# Target band gap for Ta2O5 (Cmmm) and the biaxial strain in the (100) plane that yields it

The band gap of Ta2O5 (Cmmm) depends on the biaxial strain in the (100) plane. Which biaxial strain in the (100) plane gives 4.52 eV, within 0.01 eV? DD-RSH-CAM+SOC calculations in the unnamed code are used to find out. Before these calculations, all structures had been relaxed with HSE06. Runs are available only at 0, +1.2, +2.4 and +3.6 %.

At 0 %, the first run gives 4.75 eV. Since the first value was too high and came from an end setting, the search can only move one way. It moves to +1.2 %, which gives 4.70 eV. The last step moved toward the target but stopped short. A run further on, at +2.4 %, gives 4.64 eV. The last step went the right way, but not far enough. The next run is at +3.6 %, further on. It gives 4.52 eV. The run at +3.6 % gives 4.52 eV, which meets the target. Total: four runs.